Calculations with LDA in SIESTA 5.4.2 are used to find a strain along [001] under uniaxial stress for TiSi (Cmmm). At that setting, the maximum zone-centre phonon frequency without LO shift should equal 383.97 cm⁻¹ within 1.00 cm⁻¹. Only the settings -2.4, -1.6, -0.8 and 0 % can be computed. Values between them are not available.

The first run, at 0 %, gives 374.96 cm⁻¹. The value from the first run is too low. That run used the outermost setting, so nothing lies further in that direction. We therefore turn to −1.6 %, and obtain 386.18 cm⁻¹. Between −1.6 % and 0 % the value must pass the target. The setting −0.8 % lies in that interval. It gives 380.11 cm⁻¹. The settings −1.6 % and −0.8 % are neighbours, and the target of 383.97 cm⁻¹ lies between their results. Neither result is within the tolerance. The closest is −1.6 %, with 386.18 cm⁻¹. A straight line between the two results reaches the target at about −1.31 %.